**A wanted electron affinity among films that contain indium: work so far**

My aim is a crystal among 8 films that contain indium with an electron affinity of 2.611 eV, give or take 0.060 eV. I run HSE06 calculations in VASP for one candidate after another. For the structures I used geometries previously relaxed with r2SCAN. I start from earlier calculations, which give the band gap for every candidate:

| candidate | crystal structure | film | band gap (eV) |
|---|---|---|---|
| AlInCu2O4(10-10) | P-3m1 | 13.3 Å | 1.7 |
| Ga3In2SbAs4(11-20) | R3m | 8.4 Å | 1.6 |
| Ga2InSbAs2(100) | Imm2 | 8.4 Å | 1.5 |
| In5Sb3As2(11-20) | R3m | 9.0 Å | 1.3 |
| InAs(110) | zinc blende | 6.4 Å | 1.1 |
| Sc4InN5(010) | Immm | 6.8 Å | 1.8 |
| Ga3In2Sb5(100) | Imm2 | 8.9 Å | 1.2 |
| ScInO3(11-20) | P3m1 | 11.8 Å | 3.5 |

Among films that contain indium, earlier results show that a larger band gap mostly goes with a smaller electron affinity. I let this guide which candidate to try.

The first calculation, for Ga2InSbAs2(100), gives 3.565 eV. The value is above the target. I therefore chose ScInO3(11-20), with its larger band gap of 3.5 eV, and got 2.570 eV. I therefore ended the search here, since this is the crystal I set out to find.